Calculations with PBEsol in VASP 6.6.1 are used to establish the pressure that gives LaYO3 (P3m1) a mean nearest-neighbour distance of 2.276 Å, to within 0.002 Å. Runs are limited to the following settings: 0, 2.5, 5, 7.5 and 10 GPa.

The first run, at 10 GPa, gives 2.270 Å. A value that is too low has been obtained up to this point. Given that pressure usually brings the atoms closer together, the next run is made at 5 GPa. The result is 2.288 Å.

From a straight line through the two latest points, the target is expected at about 8.3 GPa. A run at 7.5 GPa, the nearest possible setting, gives 2.279 Å. The search ends without a suitable setting. The neighbouring settings 7.5 GPa and 10 GPa give results on either side of the target, 2.276 Å, and both lie outside the tolerance. The nearest result, 2.279 Å, belongs to 7.5 GPa. Linear interpolation places the target at about 8.3 GPa.

The calculations referred to above are collected in the table that follows, listed in sequence.

| pressure (GPa) | mean nearest-neighbour distance (Å) |
|---|---|
| 10 | 2.270 |
| 5 | 2.288 |
| 7.5 | 2.279 |